The search covers 13 crystals of space group P3m1 and seeks a density of states near the Fermi level of 0.57 states/eV per atom, within 0.03 states/eV per atom. The density of states near the Fermi level of each candidate is calculated separately with PBEsol in CP2K. Structural relaxation preceded these calculations and was performed with rev-vdW-DF2.

For all candidates, the mean atomic mass is already available, as listed below.

| candidate | mean atomic mass (u) |
|---|---|
| TiReSe2S2 | 76.02 |
| Si3GeSnC3 | 38.95 |
| TaSnPbC | 129.72 |
| ZrWTeSe3 | 106.60 |
| TiW2Se3S3 | 83.18 |
| VPbAsN | 86.77 |
| MoSnTe2S2 | 89.00 |
| Nb2Te2SeS | 92.01 |
| ZrPbAsN | 96.84 |
| Si3Ge2PbC2 | 57.59 |
| TaReSe2S2 | 98.20 |
| ReWTeSe3 | 122.43 |
| Si3SnPbC3 | 55.77 |

Among crystals of space group P3m1, a higher mean atomic mass mostly goes with a higher density of states near the Fermi level, according to earlier results. The search makes use of this.

The search starts with Si3SnPbC3, whose density of states near the Fermi level comes out as 0.23 states/eV per atom.

To raise the value, the next candidate is VPbAsN, with a higher mean atomic mass of 86.77 u. Its result is 0.49 states/eV per atom.

A straight line through the last two results places the target at a mean atomic mass of about 96.31 u. Of the remaining candidates, ZrPbAsN comes closest with 96.84 u, and it gives 0.41 states/eV per atom.

The result for ZrPbAsN moved away from the target, against the rule of thumb, so the mean atomic mass does not account for everything. The search continues. Because the result is too low, ZrWTeSe3 is calculated next. Its mean atomic mass of 106.60 u is higher, and it yields 0.34 states/eV per atom.

With ZrWTeSe3, the result moved away from the target. The mean atomic mass is therefore not all that counts, and further candidates are needed. Because the result is too low, TaSnPbC is calculated next. Its mean atomic mass of 129.72 u is higher, and it yields 0.89 states/eV per atom.

From a linear estimate, the target corresponds to a mean atomic mass of about 116.27 u. The search continues with ReWTeSe3, whose mean atomic mass of 122.43 u is nearest, and obtains 0.57 states/eV per atom.

The crystal therefore meets the requirement, and no further candidate is examined.